# Finding the pressure that gives In5Sb2As2P (R3m) a target lattice parameter a

At which pressure does the lattice parameter a of In5Sb2As2P (R3m) come to 4.4536 Å, within 0.0030 Å? This is determined here with PBE calculations carried out in VASP. Runs can be carried out only at 0, 0.5, 1 and 2 GPa, so the answer has to be found among these settings.

As a starting point, a run at 0 GPa yields 4.4697 Å.
So far the value is too high. Since pressure usually shortens the lattice parameters, the next setting should lie on the side that corrects this, and 0.5 GPa was chosen. It gave 4.4531 Å.
The value now agrees with the target of 4.4536 Å within the tolerance, and the search is complete after two runs.
A closer estimate follows from interpolating between the runs, which gives about 0.485 GPa for exactly 4.4536 Å.